# Finding the biaxial strain in the (001) plane that gives NaCrO2 (C2/m) a chosen maximum atomic spin moment

Runs with PBEsol in VASP 6.6.1 are used to find the biaxial strain in the (001) plane that brings the maximum atomic spin moment of NaCrO2 (C2/m) to 2.709 μB, within 0.006 μB. The choice is limited to -3, -1.5, 0, +1.5 and +3 %, since runs are possible only there.

At 0 %, the first run gives 2.682 μB. The value is too low. With one run the direction is unknown, so a second is made at +3 %, giving 2.731 μB.

A straight line through the last two runs reaches the target at about +1.7 %. The nearest available setting, +1.5 %, gives 2.708 μB. The result is within the tolerance, and no further run is needed.